## Finding a crystal with a wanted band gap among crystals of four elements

Among 9 crystals of four elements, which reaches a band gap of 1.759 eV to within 0.200 eV? Calculations with Quantum ESPRESSO 7.5 at the vdW-DF3-opt1 level, one crystal at a time, decide it. These calculations use structures relaxed with HSE06+D3. The known mean atomic mass of each candidate:

```
candidate            mean atomic mass (u)
Bi2Sb2Te3S3 (Pm)                   114.05
In2Bi2Te3S3 (Pm)                   112.66
Y2Bi2Te3S3 (Pm)                    107.48
Hf2TiSe5S (P3m1)                    92.42
Mg2Sc2Te2S3 (P-3m1)                 54.43
Mg2Ga2Te2S3 (P-3m1)                 59.94
H4CSN2 (P2_1/c)                      9.51
Al2Bi2Te3S3 (Pm)                    95.09
SiH9C3Cl (P2_1/m)                    7.76
```

Earlier results for crystals of four elements show that those with a higher mean atomic mass mostly have a smaller band gap, which guides the choice.

1. For In2Bi2Te3S3, the first candidate, the result is 0.439 eV.
2. Since the value is too low, we pick Hf2TiSe5S with its lower mean atomic mass (92.42 u) and obtain 0.000 eV.
3. The result for Hf2TiSe5S went against the expected trend, so factors besides the mean atomic mass matter. The search goes on. Since the value is too low, we pick Mg2Sc2Te2S3 with its lower mean atomic mass (54.43 u) and obtain 1.625 eV.

The target, 1.759 eV, is met within tolerance, so the search ends with this crystal after three runs.